In this part I wanted to find out at which strain along [001] under uniaxial stress the minimum direct gap of HfTiO4 (P2/c) reaches 3.056 eV, within 0.005 eV. To answer this I ran calculations with PBE in VASP 6.6.1. The settings available to me were -1, -0.5, 0, +0.5 and +1 %, and no others.

I began with a run at 0 %, which gave 3.106 eV.
The first result was too high. To see which direction would bring it down, I also calculated at +1 % and got 3.055 eV.
Because this result is within the tolerance of the target, I did not need any further runs.
If I interpolate between the runs, exactly 3.056 eV would be reached at about +0.980 %.